A mean nearest-neighbour distance of 3.0517 Å, within 0.0400 Å, is the target for a search among 11 crystals of three elements. Each candidate is calculated in turn with PBEsol in VASP. For every candidate, the mean atomic mass is available in advance, as listed here.

```
candidate  structure  mean atomic mass (u)
Ni2PI           R-3m                  68.8
CoPtMo2       I4/mmm                 111.5
Nb3Al7Ru2       Fmmm                  55.8
MgZn3O4         R-3m                  35.6
KNaSe           Pnma                  47.0
Gd2AuBi4       P-4m2                 192.5
Li4BrN         P-43m                  20.3
Cd3Ni4Ge3       P2/m                  79.0
Sc2AlN3         C2/c                  26.5
AgIrGe2       Pmn2_1                 111.3
Cs2PbO3       Cmc2_1                  86.8
```

Among crystals of three elements, a higher mean atomic mass has mostly gone with a larger mean nearest-neighbour distance in earlier results. The choice of candidate is guided by this.

For Li4BrN, the first candidate, a mean nearest-neighbour distance of 1.9163 Å is obtained.

A higher mean atomic mass is sought because the last value is too low. The candidate CoPtMo2 (111.5 u) is taken and gives 2.6378 Å.

As the last value lies below the target, Gd2AuBi4, with a higher mean atomic mass of 192.5 u, follows. It yields 3.0247 Å.

The result for Gd2AuBi4, 3.0247 Å, meets the target.